Which of 14 films with (11-20) faces has a surface energy of 1.139 J/m², within 0.060 J/m²? We calculate the surface energy for one candidate at a time, with LDA in GPAW 26.7.0.

We start from the mean nearest-neighbour distance values of the candidates, which come from earlier calculations:

```
candidate          crystal structure   film  mean nearest-neighbour distance (Å)
Pb3TeSeS(11-20)                 P3m1  4.3 Å                                2.757
NaLaO2(11-20)                   R-3m  7.2 Å                                2.248
Ge2SnTe2Se(11-20)               P3m1  6.2 Å                                2.631
TaPbSe2(11-20)                 P-6m2  5.1 Å                                2.619
Co2NiGe2(11-20)                 P3m1  5.7 Å                                2.317
AlGaInAs3(11-20)                P3m1  4.1 Å                                2.419
AlIn2Sb3(11-20)                 P3m1  9.0 Å                                2.703
WN(11-20)                    WC type  4.3 Å                                2.072
AlInAsP(11-20)                   R3m  4.0 Å                                2.371
Al3CoAu(11-20)                  P3m1  6.1 Å                                2.420
NaTiAsCl(11-20)                  R3m  7.0 Å                                2.565
BeSnAs2(11-20)                   R3m  5.9 Å                                2.315
Ga2GeTe(11-20)                   R3m  8.3 Å                                2.487
NaAlSeS(11-20)                   R3m  5.4 Å                                2.418
```

In earlier results for films with (11-20) faces, the surface energy mostly falls as the mean nearest-neighbour distance rises, so a larger mean nearest-neighbour distance points to a lower surface energy. This guides our choice.

The calculation for Pb3TeSeS(11-20), the first candidate, gives 0.336 J/m².

This lies below the target. A crystal with a smaller mean nearest-neighbour distance comes next, namely Ga2GeTe(11-20) (2.487 Å), and the result is 0.604 J/m².

That is too low, so the next crystal should have a smaller mean nearest-neighbour distance: BeSnAs2(11-20), with 2.315 Å. It gives 0.834 J/m².

A linear estimate from the last two results points to a mean nearest-neighbour distance near 2.087 Å. The closest remaining candidate is WN(11-20), at 2.072 Å, which gives 2.429 J/m².

From the last two results, a linear estimate gives a mean nearest-neighbour distance of about 2.269 Å. We take NaLaO2(11-20), the nearest remaining crystal at 2.248 Å, and get 1.155 J/m².

This crystal meets the target within the tolerance, and the search ends after five runs.